This page tracks a search: what pressure brings the lattice parameter c of ZnCd2PbSe4 (P3m1) to 14.79 Å, to within 0.01 Å? The calculations use PET-OMAD-S in UPET 0.3.1. Only 0, 1.5, 3, 4.5 and 6 GPa are available as settings for the runs.

Starting at 1.5 GPa, we obtain 14.83 Å. The current value is too high. Physics tells us that pressure usually shortens the lattice parameters. On that basis we pick 4.5 GPa next and get 14.72 Å.

The linear estimate from the last two runs points to about 2.6 GPa, so we run the nearest setting, 3 GPa, and get 14.76 Å. Between 1.5 GPa and 3 GPa there is no further setting to try, and neither result falls within the tolerance of the target. The best we have is 3 GPa, which gives 14.76 Å. Interpolating linearly, 14.79 Å would lie at about 2.4 GPa.

All runs from this page appear in the following table in the order in which they were made.

```
pressure (GPa)  c (Å)
1.5             14.83
4.5             14.72
3               14.76
```